Which of 12 crystals that contain aluminium has a mean nearest-neighbour distance of 2.14 Å, within 0.02 Å? To answer this, candidates are calculated one after another using PBEsol in VASP 6.6.1. Each candidate's mean atomic mass is known beforehand and is given in the table below.

| candidate | mean atomic mass (u) |
|---|---|
| Al2Se3 (R3) | 58.2 |
| V6AlGe (Pm-3) | 50.7 |
| Sc5Al3N8 (R-3m) | 26.1 |
| RbHf2AlO6 (P4/mmm) | 56.5 |
| AlGa2Cd3As3Se3 (Cm) | 80.4 |
| AlCo2Pt (I4/mmm) | 85.0 |
| TaAl10Re (P312) | 53.1 |
| Ti2AlN (R-3m) | 34.2 |
| Al3Fe4 (I4/mmm) | 43.5 |
| Sc5AlN6 (P4/mmm) | 28.0 |
| Al3Ga2In5As10 (Pm) | 77.2 |
| AlGaSbAs (Cm) | 73.3 |

The choice is guided by earlier results for crystals that contain aluminium, in which a higher mean atomic mass usually accompanies a larger mean nearest-neighbour distance.

Starting with TaAl10Re gives a mean nearest-neighbour distance of 2.73 Å.

With the value above the target, a candidate with a lower mean atomic mass is needed, and Sc5Al3N8 (26.1 u) gives 2.14 Å.

With this the search is complete after two runs: this is the crystal required.